Finding the pressure that gives Si3Ge3Sn2 (P3m1) a target mean nearest-neighbour distance

Using rev-vdW-DF2 in VASP 6.6.1, I searched for the pressure that gives Si3Ge3Sn2 (P3m1) a mean nearest-neighbour distance of 2.475 Å, within 0.004 Å. I can give results for 0, 2, 4 and 8 GPa only, since these are the settings at which runs are possible.

The run at 8 GPa comes first and gives 2.421 Å. The value so far is too low. Since pressure usually brings the atoms closer together, I moved to 4 GPa, which gave 2.456 Å. Drawing a straight line through the last two results, I expect the target at about 1.8 GPa. At 2 GPa, the nearest setting, I get 2.476 Å. This result is within the tolerance, which ends the search after three runs.

All runs mentioned so far are summarized below, in the order they were done.

| pressure (GPa) | mean nearest-neighbour distance (Å) |
|---|---|
| 8 | 2.421 |
| 4 | 2.456 |
| 2 | 2.476 |